Calculations with mBJ in VASP are used to find a pressure for Sc2SeO2 (I4/mmm). At that setting, the band gap should equal 2.01 eV within 0.01 eV. The crystal structures had been relaxed beforehand with PBEsol. Only the settings 0, 5, 10 and 15 GPa can be computed. Values between them are not available.

We begin at 10 GPa. The result is 2.19 eV.

So far the value is too high. To learn which way to go, we calculate at 0 GPa as well. This gives 2.01 eV. This is within the tolerance. No further run is needed.